The question here is which of 13 crystals that contain sulfur reaches a Young's modulus of 80 GPa, within 2 GPa. Candidates are calculated one after the other with PET-OMat-S+D3(BJ), using UPET 0.3.1.

The following table collects the formation energy of the candidates, as found in earlier calculations.

```
candidate	formation energy (eV/atom)
WSeS (P-3m1)	-0.75
Bi6Sb2Te10SeS (P1)	-0.22
AlGaIn2S6 (R3)	-0.76
HfTiSn2S8 (C2/m)	-0.98
Lu2ZnS4 (spinel)	-1.80
YPS4 (I-4)	-1.03
Cd4Te2SeS (P-42m)	-0.46
TaCu3SeS3 (R3m)	-0.57
Zn2Hg2TeSe2S (P3m1)	-0.34
MgZn2Cd3S6 (P3m1)	-0.86
Cd3HgTeSe2S (Cm)	-0.42
SbAsS3 (C2/m)	-0.26
BiSb3Te3S3 (R3m)	-0.22
```

Within crystals that contain sulfur, previous results show an opposite trend between the two properties: as the formation energy increases, the Young's modulus mostly decreases. The next candidate is chosen with this in mind. The search starts with Bi6Sb2Te10SeS, whose Young's modulus turns out to be 45 GPa. To bring the result up, the search picks a crystal with a lower formation energy: HfTiSn2S8 (-0.98 eV/atom). It gives 69 GPa. Too low, so the next choice is YPS4, whose formation energy is lower (-1.03 eV/atom). The result is 42 GPa. YPS4 did not follow the rule of thumb: its result lies further from the target. The formation energy is therefore not all that matters. The search goes on. To bring the result up, the search picks a crystal with a lower formation energy: Lu2ZnS4 (-1.80 eV/atom). It gives 81 GPa. This crystal meets the target of 80 GPa, which ends the search.